The question considered here is which biaxial strain in the (111) plane gives Ga8AsP7 (F-43m) a density of 4.12 g/cm³, to within 0.01 g/cm³. It is answered with PBE calculations carried out in Quantum ESPRESSO. The set of settings at which calculations were possible is limited to 0, +0.75, +1.5 and +2.25 %.

The first calculation, at 0 %, gives 4.17 g/cm³. The search has so far produced a value that is too high. As stretching a crystal usually lowers its density, the next run is made at +1.5 %, which returns 4.07 g/cm³. The last two results, joined by a straight line, indicate a setting of about +0.75 %. The next run uses the closest available value, +0.75 %, and gives 4.12 g/cm³. The result is therefore within the tolerance, and the search concludes.

The runs described above are collected in the following table, in the order in which they were carried out.

| strain (%) | density (g/cm³) |
|---|---|
| 0 | 4.17 |
| 1.5 | 4.07 |
| 0.75 | 4.12 |